Using the unnamed code with PBEsol, we searched for the thickness of a film with (11-20) faces that brought the ionisation energy of Al2O3 (R3m) to 6.725 eV, within a tolerance of 0.003 eV. Only the settings 4.5, 6, 7.5 and 9 Å were available for the calculations.

A first calculation was performed at 6 Å and yielded 6.716 eV.

As the value lay below the target and its dependence on the setting was not yet known, a second point at 7.5 Å was calculated. It gave 6.724 eV.

This result, 6.724 eV at 7.5 Å, satisfied the target of 6.725 eV, and the search ended after two runs.